## Biaxial strain in the (010) plane needed for a given mean nearest-neighbour distance in Si2N2O (Cmc2_1)

Target for Si2N2O (Cmc2_1): mean nearest-neighbour distance of 1.653 Å, tolerance 0.001 Å. The setting varied is biaxial strain in the (010) plane. Calculations use PET-OMAD-S+D3(BJ) in UPET. Only -3.6, -2.4, -1.2 and 0 % are open for calculation.

Run 1: 0 %, result 1.667 Å.

Current result: too high. Because stretching a crystal usually moves its atoms apart, -2.4 % is the setting to try next. The run gives 1.657 Å.

The last two runs put the target at about -3.4 % on a straight line. The closest setting, -3.6 %, gives 1.653 Å.

That meets the target of 1.653 Å within tolerance. Search closed after three runs.